## Search over strain along [100] under uniaxial stress for a target density in WMoSi3Ge (Amm2)

Calculations with PBE in VASP serve to locate the strain along [100] under uniaxial stress at which WMoSi3Ge (Amm2) reaches a density of 8.47 g/cm³, within 0.01 g/cm³. Runs are possible at 0, +1, +2 and +3 % only, so the answer has to be one of these settings.

A first run is made at 0 % and gives 8.59 g/cm³. With the value too high, the choice of the next setting follows from the fact that stretching a crystal usually lowers its density. It is +2 %, with a result of 8.47 g/cm³. Here the target of 8.47 g/cm³ is met within the tolerance, after two runs in total.